**Search for the biaxial strain in the (0001) plane that gives Cd4HgSe5 (P3m1) a target density**

Target: a density of 6.047 g/cm³ for Cd4HgSe5 (P3m1), within 0.010 g/cm³, reached by adjusting the biaxial strain in the (0001) plane. Each run is a Stillinger-Weber calculation in LAMMPS 22 Jul 2025. Runs are restricted to the settings -1.2, 0, +1.2 and +2.4 %.

At +1.2 %, the first result is 6.149 g/cm³. So far the result is too high. It is known that stretching a crystal usually lowers its density. The next setting was therefore +2.4 %, which gave 6.053 g/cm³. This result lies within the tolerance, so no further runs are needed. Total: two runs.